The aim is to identify, among 12 crystals that contain oxygen, one with a density of 5.205 g/cm³ (within 0.200 g/cm³), calculating candidates one after another with PBE in VASP. The mean atomic mass is already known for every candidate and is listed below.

| candidate | structure | mean atomic mass (u) |
|---|---|---|
| ScAl2GaO6 | Cm | 26.46 |
| ScInCu2O4 | P2/m | 43.86 |
| Al2SnPbO6 | R32 | 47.59 |
| Hf2AsClO2 | P2_1 | 83.23 |
| CaIn2Si2O8 | P-3c1 | 34.91 |
| Ca2ZnCdO4 | P4/mmm | 40.24 |
| GaIn3O6 | Cm | 51.02 |
| Y2TiCuO6 | P2_1/m | 38.52 |
| TiSO | half-Heusler | 31.98 |
| HfW3O8 | C2/m | 71.50 |
| LaAgO2 | P6_3/mmc | 69.69 |
| LiAsO2 | R-3m | 28.46 |

Since, for crystals that contain oxygen, a higher mean atomic mass has mostly been found together with a higher density, this trend served as a guide for the choice. The search opens with TiSO, whose density comes out at 3.808 g/cm³. Below target. Next is ScInCu2O4, chosen for its higher mean atomic mass (43.86 u), with the result 5.303 g/cm³. Hence this crystal is the one being looked for, and no further candidates need to be examined.